Using G0W0@PBE in VASP, I look for the pressure at which the band gap of GaB2PN2 (P3m1) equals 1.28 eV, within 0.01 eV. I took crystal structures that had already been relaxed with LDA. Runs are available at 0, 5, 10 and 15 GPa and at no other setting.

I begin with 0 GPa, which yields 1.52 eV.
My first run already used a setting at one end of the range, and its value came out too high. That leaves only settings on one side, so I try 5 GPa next. It gives 1.44 eV.
I fit a straight line to the last two runs and read off about 15.0 GPa. The run at 15 GPa, the nearest available setting, gives 1.28 eV.
That is close enough to 1.28 eV, and the search ends.

The table below lists all the runs I have just described, in the order in which I made them.

\begin{tabular}{lr}
\hline
pressure (GPa) & band gap (eV) \\
\hline
0 & 1.52 \\
5 & 1.44 \\
15 & 1.28 \\
\hline
\end{tabular}